For GaAlAs2 (P3m1), the question is which thickness of a film with (11-20) faces brings the ionisation energy to 5.663 eV, within 0.020 eV. This is answered by calculations with PBE in CP2K. The calculations start from structures that had been relaxed with PBEsol. Runs are limited to 4, 6, 8 and 10 Å, and no intermediate settings are available.

We begin at 6 Å, which gives 5.402 eV. The value falls short of the target. Since one run alone does not indicate the direction, we try 10 Å next and obtain 5.295 eV. This step went in the wrong direction. A run at 4 Å, on the other side, gives 5.664 eV. This lies within the tolerance, and the search is complete after three runs in total.